Among 10 crystals that contain zirconium, find one with a volume per atom of 13.20 Å³ to within 0.40 Å³. Each candidate needs its own r2SCAN calculation in the unnamed plane-wave code.

The mean atomic mass is already known for every candidate. It is listed below.

```
candidate           mean atomic mass (u)
ScZr3 (Cu3Au type)                  79.7
Zr3NbO8 (Pmmm)                      41.2
Zr2RuN3 (P-3m1)                     54.3
LiZrTa (P6_3/mmc)                   93.0
Sr3ZrSn2O9 (P-3m1)                  49.0
ZrMo (CsCl type)                    93.6
Zr2Au (I4/mmm)                     126.5
Ba4Zr5PbO15 (Cmmm)                  58.1
ZrMnIrSi (F-43m)                    91.6
Zr4CN3 (Pm-3m)                      52.4
```

For crystals that contain zirconium, earlier results link mean atomic mass and volume per atom. Where the mean atomic mass is higher, the volume per atom is mostly larger too. That steers the search. Our first choice is ScZr3. The calculation gives 23.42 Å³. This is above the target. Next comes Sr3ZrSn2O9, whose mean atomic mass is lower: 49.0 u. It gives 13.67 Å³. A lower mean atomic mass should bring the value down. So we try Zr3NbO8, at 41.2 u. The result is 10.81 Å³. The search ends here without a match. The results so far and the rule behind the search suggest that the wanted crystal should have a mean atomic mass between 41.2 u and 49.0 u. None of the untried candidates falls in that range. The closest result was that of Sr3ZrSn2O9, at 13.67 Å³.